Which of the 14 crystals of space group Pm that contain ruthenium reaches a density of states near the Fermi level of 0.521 states/eV per atom, within 0.040 states/eV per atom? We answer this by calculating candidates one at a time with PBE in VASP 6.6.1. Earlier calculations already give the mean nearest-neighbour distance for every candidate. These values are collected here.

\begin{tabular}{lr}
\hline
candidate & mean nearest-neighbour distance (Å) \\
\hline
PtIrRu2Si4 & 2.4364 \\
FeCo2Ni2Ru & 2.5075 \\
Ni3RuSi2Ge2 & 2.3505 \\
PdRu3Si2Ge2 & 2.4568 \\
Co2CuRu3 & 2.5233 \\
Pt3RuSi3Ge & 2.4389 \\
CoRuSiGe & 2.3914 \\
CoPtRu2Si4 & 2.3817 \\
PdPt2RuSi4 & 2.4330 \\
Co2PdRuGe4 & 2.4232 \\
TiTaNb3Ru5 & 2.6468 \\
Ni3RuSi4 & 2.3249 \\
Ni3RuSiGe3 & 2.3725 \\
IrRu3Si4 & 2.4461 \\
\hline
\end{tabular}

Among crystals of space group Pm that contain ruthenium, a larger mean nearest-neighbour distance has mostly gone together with a higher density of states near the Fermi level in earlier results. That trend helps decide which candidate to try next.

The search begins with PdPt2RuSi4, with a density of states near the Fermi level of 0.281 states/eV per atom.

The result is below the target, which points to a crystal with a larger mean nearest-neighbour distance. Next is FeCo2Ni2Ru (2.5075 Å), giving 1.338 states/eV per atom.

A straight line through the last two results puts the target at a mean nearest-neighbour distance of about 2.4499 Å. Of the remaining candidates, IrRu3Si4 (2.4461 Å) comes nearest, and it gives 0.505 states/eV per atom.

The result lies close enough to 0.521 states/eV per atom, which makes this crystal the one we wanted. The search ended after three runs.